## The shear modulus of crystals of three elements and the selection of a candidate

In this section, 8 crystals of three elements were searched for one with a shear modulus of 25 GPa to within 2 GPa. The runs were made one after another with PET-OMAD-S in UPET 0.3.1. Values of the volume per atom, known for each candidate from earlier work, are given in the table below.

```
candidate	structure	volume per atom (Å³)
KInBr2	P-3m1	34.961
Ti3Ta3Si4	Amm2	15.066
Al2AsP	Ima2	21.629
LiAl2Pt	Heusler	13.752
Ti2AlW	P4_2/mmc	15.594
Al5B2As7	R3m	20.267
Li4I3Br	Pm-3m	24.341
Ge2SnC	P-6m2	19.178
```

In choosing among the candidates, use was made of earlier results for crystals of three elements: those with a larger volume per atom had mostly shown a lower shear modulus.

1. The search began with KInBr2, which gave 6 GPa.
2. The value lay below the target. The next candidate therefore had a smaller volume per atom: Li4I3Br, with 24.341 Å³, which gave 15 GPa.
3. This was too low, so a crystal with a smaller volume per atom was taken next: Al2AsP, whose volume per atom was 21.629 Å³. It gave 39 GPa.

The search ended without a match. Taken together with the rule that had guided it, the results indicated that the desired crystal would have its volume per atom between 21.629 Å³ and 24.341 Å³, yet none of the candidates still untried fell within that range. The nearest value obtained was that of Li4I3Br, at 15 GPa.